**Selecting among crystals that contain aluminium by maximum zone-centre phonon frequency without LO shift**

Goal: a maximum zone-centre phonon frequency without LO shift of 674 cm⁻¹, within 8 cm⁻¹, among 10 crystals that contain aluminium. Candidates are run singly with rSCAN in GPAW.

Candidates and their mean atomic mass, known beforehand:

\begin{tabular}{lr}
\hline
candidate & mean atomic mass (u) \\
\hline
AlAs (rock salt) & 51.0 \\
AlP (zinc blende) & 29.0 \\
AlPd (CsCl type) & 66.7 \\
AlGaSbAs (P3m1) & 73.3 \\
Al4AsP3 (I-42m) & 34.5 \\
AlN (zinc blende) & 20.5 \\
AlSb (zinc blende) & 74.4 \\
GaAlP2 (P-4m2) & 39.7 \\
AlRh (CsCl type) & 64.9 \\
AlAs (wurtzite) & 51.0 \\
\hline
\end{tabular}

For crystals that contain aluminium, earlier results link a higher mean atomic mass to a lower maximum zone-centre phonon frequency without LO shift in most cases. This trend guides which candidate comes next.

1. The first candidate is AlSb, with a maximum zone-centre phonon frequency without LO shift of 315 cm⁻¹.
2. To raise the value, AlP (mean atomic mass 29.0 u, so lower) is tried: 440 cm⁻¹.
3. AlN follows, chosen for its lower mean atomic mass of 20.5 u. Result: 669 cm⁻¹.

This is close enough to 674 cm⁻¹. The crystal sought has been found after three runs.